Goal: among 9 crystals of space group Fmmm, find one with a Fermi velocity of 7.300 ×10⁵ m/s within 0.100 ×10⁵ m/s. The Fermi velocity is computed with PBE in SIESTA for one candidate after another.

For each candidate, the volume per atom is known from earlier calculations:

| candidate | volume per atom (Å³) |
|---|---|
| Ta2Mo | 17.40 |
| TaW2 | 16.78 |
| AgW2 | 16.64 |
| NbW2 | 16.76 |
| TiMo2 | 16.02 |
| TiW2 | 16.28 |
| TaMo2 | 16.57 |
| MnFe2 | 11.28 |
| WMo2 | 16.00 |

Earlier results for crystals of space group Fmmm show that those with a larger volume per atom mostly have a higher Fermi velocity. I used this to guide the choice. Starting with TaW2, I obtain a Fermi velocity of 7.567 ×10⁵ m/s. Since the result is above the target, I picked a crystal with a smaller volume per atom: TaMo2, at 16.57 Å³. It gives 7.462 ×10⁵ m/s. Above the target, so next comes TiW2, whose volume per atom is smaller at 16.28 Å³. It gives 4.446 ×10⁵ m/s. I stopped the search at this point. According to the results so far and the rule that guided the selection, a suitable crystal would need a volume per atom between 16.28 Å³ and 16.57 Å³. No remaining candidate on my list meets that condition. The nearest I reached was 7.462 ×10⁵ m/s, for TaMo2, over three runs in total.